**A target effective hole mass among crystals of four elements**

An effective hole mass of 2.567 mₑ, within 0.060 mₑ, is wanted from one of 11 crystals of four elements. Calculations with LDA in SIESTA 5.4.2 test the candidates one after another. The table below shows the band gap of each candidate, as found in earlier calculations.

```json
[
  {"candidate": "Zn3Cd3Te5Se", "structure": "P3m1", "band gap (eV)": 0.3},
  {"candidate": "AlInAsP", "structure": "Pm", "band gap (eV)": 1.0},
  {"candidate": "Al4TeSe2S", "structure": "R3m", "band gap (eV)": 0.6},
  {"candidate": "AlGaIn2P4", "structure": "R3m", "band gap (eV)": 0.8},
  {"candidate": "BaW2PbO8", "structure": "I-4", "band gap (eV)": 3.4},
  {"candidate": "AlGa5As2P4", "structure": "Cm", "band gap (eV)": 1.3},
  {"candidate": "GaCu2BiO4", "structure": "P-3m1", "band gap (eV)": 0.8},
  {"candidate": "AlGaInAs3", "structure": "P3m1", "band gap (eV)": 0.3},
  {"candidate": "Li3TaNb2O9", "structure": "Cm", "band gap (eV)": 2.4},
  {"candidate": "BaSrZr2O6", "structure": "Amm2", "band gap (eV)": 3.2},
  {"candidate": "Sc2ZnSnN4", "structure": "Pm", "band gap (eV)": 0.9}
]
```

For crystals of four elements, earlier results show that a larger band gap mostly goes with a larger effective hole mass. This guides the choice.

The first candidate is AlGa5As2P4. Its effective hole mass comes out as 0.202 mₑ.

Since the value is too low, the next candidate has a larger band gap. That is BaW2PbO8, with 3.4 eV. Its result is 2.574 mₑ.

So this crystal is the one. The search took two runs.